## Determination of the share of O replaced by Cl that yields a target maximum gap near the Fermi level in Si3GeO8 (Pmmm)

At which share of O replaced by Cl does the maximum gap near the Fermi level of Si3GeO8 (Pmmm) attain 2.741 eV, within a tolerance of 0.080 eV? This question is addressed by PBE+D3 calculations in CP2K 2026.2. Structural relaxation preceded the present calculations and was carried out with PBE. The available runs are restricted to settings of 0, 4.17, 6.25 and 12.5 %.

A first calculation is made at 6.25 %, giving 2.361 eV. This value is too low, and since a single run does not indicate the direction of change, a second run is made at 12.5 %. It gives 1.880 eV. A linear estimate from the last two runs gives about 1.3 %. The nearest setting that can be used is 0 %, yielding 3.545 eV. The results at 0 % and 6.25 % bracket the target. A run at the intermediate setting 4.17 % gives 2.745 eV. This value lies within the tolerance, and the search therefore ends after four runs. The interpolated setting for exactly 2.741 eV is approximately 4.19 %.